**Screening of crystals of space group C2 for a chosen effective electron mass**

Which of 11 crystals of space group C2 comes to an effective electron mass of 0.425 mₑ, within 0.020 mₑ? Calculations with PBEsol in Quantum ESPRESSO, made one candidate at a time, answer this.

Earlier calculations provide the following values of the band gap for the candidates.

<table>
<tr><th>candidate</th><th>band gap (eV)</th></tr>
<tr><td>ScIn3Si4O14</td><td>3.20</td></tr>
<tr><td>YScSi2O7</td><td>4.76</td></tr>
<tr><td>Mg3ZnHg2O6</td><td>0.34</td></tr>
<tr><td>K2Hg3Sn2S8</td><td>1.27</td></tr>
<tr><td>K2Hg3Si2S8</td><td>1.57</td></tr>
<tr><td>Zr3Si3N8</td><td>1.52</td></tr>
<tr><td>CdHgSnSe2S2</td><td>0.74</td></tr>
<tr><td>Li6HS2Br</td><td>3.05</td></tr>
<tr><td>HfSi2O6</td><td>5.09</td></tr>
<tr><td>K2Hg3Ge2S8</td><td>1.44</td></tr>
<tr><td>K2Hg3Pb2S8</td><td>0.80</td></tr>
</table>

Among crystals of space group C2, a larger band gap has mostly gone with a larger effective electron mass in earlier results. This guided the choice of candidates.

1. A first calculation for CdHgSnSe2S2 gave 0.117 mₑ.
2. As the result was below the target, the next candidate needed a larger band gap. K2Hg3Si2S8, with 1.57 eV, gave 0.445 mₑ.

This crystal is the one that was sought, and the search ended after two runs.